The target is a uniaxial stress of 1.5 GPa for BaSrTi2O6 (Fm-3m), within 0.3 GPa. The setting to vary is strain along [110] under uniaxial stress. Each run uses PET-OMAD-S in UPET 0.3.1. The settings at which a calculation may be performed are restricted to -1, -0.5, +0.5 and +1 %.

The first result is -2.8 GPa. It comes from the run at -1 %.

So far the result was too low. It is known that more stretching needs more tensile stress. That pointed to -0.5 % as the next setting. The run gave -1.4 GPa.

A linear estimate puts the target near +0.54 %. The nearest setting available is +0.5 %. There the result is 1.4 GPa.

This result is within the tolerance. In total the search used three runs.